To find the thickness of a film with (11-20) faces at which the mean nearest-neighbour distance of GaIn3N4 (R3m) is 2.009 Å, within 0.003 Å, I ran a series of calculations with PET-OMAD-S in UPET. The settings open to us are 3.4, 5.2, 6.9 and 8.6 Å, and no other values can be run.

The first run, at 3.4 Å, gave 1.968 Å.

Because the run at the end of the range already gave too low a value, the remaining candidates all lay on one side of it. Of those, 5.2 Å was next, and it gave 2.010 Å.

Since this lies within the tolerance, the search was complete after two runs.